The minimum direct gap of As4Se3S3 (single layer) is to be brought to 1.80 eV, within 0.01 eV. The required biaxial strain in its plane is found by runs with GLLB-SC, done in GPAW 26.7.0. Relaxation of the structures was done beforehand, with PBE. Runs are possible only at -1, 0, +1 and +2 %.

The starting point is +2 %. There, 1.67 eV is found. Too low a value was returned by the first run. That run had been made at an extreme setting. For this reason the remaining candidates all lie on one side, and +1 % is taken next. The result is 1.74 eV. From a linear estimate, the target is expected near +0.1 %. So 0 % is used, as the closest setting. The result is 1.80 eV. The tolerance is met, so no further runs are needed.